Finding the biaxial strain in the (0001) plane at which Ta3AlC2 (P6_3/mmc) reaches a target volume per atom

At what biaxial strain in the (0001) plane does Ta3AlC2 (P6_3/mmc) reach a volume per atom of 13.534 Å³, within 0.030 Å³? Calculations with PBE in VASP can answer that, as follows. Of all the settings one might want, only -2, -1, 0, +1 and +2 % can actually be computed.

The first calculation is at 0 % and yields 13.382 Å³. So far the result is too low, and because stretching a crystal usually gives it more volume, the search moves to +1 %. That run gives 13.554 Å³. That falls within the tolerance around the target, which ends the search.